# Screening crystals of space group Fm-3m for one particular effective electron mass

The task is to find, among 11 crystals of space group Fm-3m, one with an effective electron mass of 0.359 mₑ, give or take 0.020 mₑ. Each candidate is calculated in turn with r2SCAN in VASP. Previous work has computed the minimum direct gap for each candidate. The table collects these values.

\begin{tabular}{lr}
\hline
candidate & minimum direct gap (eV) \\
\hline
Sr6BiSbN2 & 0.6 \\
Rb2LiSbI6 & 2.4 \\
Cs2NaSbCl6 & 3.6 \\
La2ScAlO6 & 3.7 \\
Na3TlF6 & 4.2 \\
K2GeF6 & 7.3 \\
LaTaSn2O6 & 1.6 \\
KInAg2F6 & 3.2 \\
ZrSn2PbO6 & 2.2 \\
Ba3WS6 & 0.4 \\
ZnWPb2O6 & 3.2 \\
\hline
\end{tabular}

The choice of candidates draws on a trend seen in crystals of space group Fm-3m. There, a larger minimum direct gap mostly goes with a larger effective electron mass.

1. We start with Cs2NaSbCl6. The calculation gives 0.598 mₑ.
2. The result is too high. The next pick is ZrSn2PbO6, with a smaller minimum direct gap of 2.2 eV. It returns 0.277 mₑ.
3. Drawing a straight line through the last two results suggests a minimum direct gap of about 2.6 eV. Next is Rb2LiSbI6, which comes nearest with 2.4 eV. It returns 0.370 mₑ.

It lies within the tolerance, so this is the crystal that was sought. The search took three runs.